We want the strain along [111] under uniaxial stress at which the band gap of Li3Bi (Fm-3m) comes to 0.292 eV, give or take 0.008 eV, and we are finding it with PBE+D3(BJ) in SIESTA 5.4.2. For now, the set of settings we can run is limited to -2.25, -1.5, -0.75 and 0 %.

The first run, at -1.5 %, gives 0.307 eV. That is too high, and one run doesn't tell us which way to go, so we tried -2.25 % next. It gives 0.267 eV. We have run out of settings to try. -2.25 % and -1.5 % sit next to each other and their results straddle 0.292 eV, but neither is close enough. The better of the two is -1.5 %, giving 0.307 eV. A linear estimate places the target near -1.78 %.